# The lattice parameter c of ZnNiSn2 (P-3m1) as a function of pressure

The question for ZnNiSn2 (P-3m1) is at which pressure its lattice parameter c reaches 4.98 Å, within 0.01 Å. We answer it with r2SCAN calculations in VASP. We cannot choose the setting freely, because runs are possible only at 0, 2.5, 5 and 7.5 GPa.

We start at 0 GPa and obtain 5.02 Å. Our current result is too high. We know from physics that pressure usually shortens the lattice parameters. This points to 5 GPa as the next setting, and the calculation gives 4.94 Å.

From a straight line through the two latest points, the target should lie near 2.5 GPa. The closest setting available, 2.5 GPa, yields 4.98 Å. This result is close enough to the target of 4.98 Å, and the search stops after three runs.